This search covers 9 crystals that contain aluminium. The target band gap is 1.543 eV, within 0.100 eV. Candidates are calculated one after the other with PBE+D3 in GPAW 26.7.0. These calculations start from structures relaxed with another method, r2SCAN.

The candidates, with their known mean atomic mass:

| candidate | mean atomic mass (u) |
|---|---|
| LaLuAl2O6 (R32) | 46.38 |
| Al5Ga3Sb8 (Cm) | 82.38 |
| Al2InP3 (Pmm2) | 43.62 |
| AlGaS3 (C2/m) | 38.58 |
| AlGaBi2 (Pmc2_1) | 128.67 |
| AlBSb2 (R3m) | 70.33 |
| AlCuO2 (P6_3/mmc) | 30.63 |
| AlN (zinc blende) | 20.49 |
| LaAl2BiO6 (R32) | 49.78 |

Earlier data on crystals that contain aluminium: mean atomic mass and band gap mostly move in opposite directions. So a higher mean atomic mass points to a smaller band gap. This guides the selection.

The first candidate, AlBSb2, gives 0.000 eV.

The result is too low. Next is a crystal with a lower mean atomic mass: Al2InP3, with 43.62 u. It gives 1.521 eV.

It meets the target of 1.543 eV within the tolerance. The search stops after two runs.